### Search over biaxial strain in the (110) plane for a given volume per atom of TiVO4 (I-4m2)

The aim is to find the biaxial strain in the (110) plane at which the volume per atom of TiVO4 (I-4m2) reaches 11.38 Å³, within 0.02 Å³. This is determined from SevenNet-l3i5 calculations in SevenNet 0.13.0. No runs can be made at settings other than -2, -1, 0, +1 and +2 %.

Starting at 0 %, the result is 11.60 Å³.

So far the result is too high. It is known that stretching a crystal usually gives it more volume. This points to -2 % as the next setting, and it gives 11.39 Å³.

This is within the tolerance, and the search ends here.